## Searching among crystals that contain molybdenum for a crystal with a chosen formation energy

Among 12 crystals that contain molybdenum, one with a formation energy of −0.281 eV/atom within 0.030 eV/atom is sought. The calculations use PBE in CP2K, one candidate at a time.

For all candidates the mean atomic mass is known in advance, as the table shows.

```
candidate	mean atomic mass (u)
TiMoN2 (P4/mmm)	43.0
CoMoSi (P-62m)	61.0
VMoN2 (Pmm2)	43.7
WMo2 (P-3m1)	125.2
Hf3Mo3C2N4 (P3m1)	75.3
Nb2MoCN2 (P3m1)	53.6
CrWMoO9 (P2/m)	39.6
Ta2MoSi6 (Immm)	69.6
WMo3N2 (Imm2)	83.3
NbWMo2Si4Ge4 (P1)	72.6
Cr3MoN2 (Imm2)	46.7
NbMo3N4 (P-3m1)	54.6
```

Earlier results for crystals that contain molybdenum show that those with a higher mean atomic mass mostly have a higher formation energy. This guides the choice among the candidates.

The search begins with Nb2MoCN2, which gives −0.821 eV/atom. Since the result is too low, WMo3N2 is chosen next for its higher mean atomic mass of 83.3 u, and it gives −0.268 eV/atom. The search is complete after two runs, since this crystal meets the target.